Which of 12 crystals of space group P3m1 that contain palladium has a mean nearest-neighbour distance of 2.490 Å, within 0.010 Å? We calculate the mean nearest-neighbour distance for one candidate at a time with PBEsol in VASP 6.6.1.

For every candidate we already know the mean atomic mass, given in the following table.

| candidate | mean atomic mass (u) |
|---|---|
| Co3Ag5PdSn3 | 98.22 |
| Ni2AgAuPd2Sn2 | 109.06 |
| Ni3Cu3Ag2Pd4 | 84.01 |
| CoAg5Pd3Sn3 | 106.14 |
| InAuPdSb | 134.99 |
| Ag2PdSn | 110.22 |
| Mn2Co3Pd | 65.52 |
| In2AgAuPd2 | 124.55 |
| Ni5Pd3Si2Ge2 | 67.85 |
| Co2Ni3Pd | 66.73 |
| Fe2Co2NiPd | 65.78 |
| Ag5Pd4Sn3 | 110.10 |

Among crystals of space group P3m1 that contain palladium, a higher mean atomic mass has mostly gone together with a larger mean nearest-neighbour distance in earlier results. This helps us decide which candidate to try. The first candidate is Co3Ag5PdSn3, and its mean nearest-neighbour distance comes out as 2.651 Å. The result is above the target, so we pick a crystal with a lower mean atomic mass. Ni5Pd3Si2Ge2, at 67.85 u, gives 2.392 Å. Drawing a straight line through the last two points, we expect the target at a mean atomic mass of roughly 79.34 u. Ni3Cu3Ag2Pd4, with 84.01 u, is nearest among those left. Its result is 2.491 Å. With 2.491 Å, Ni3Cu3Ag2Pd4 meets the target of 2.490 Å, and the search ends after three runs.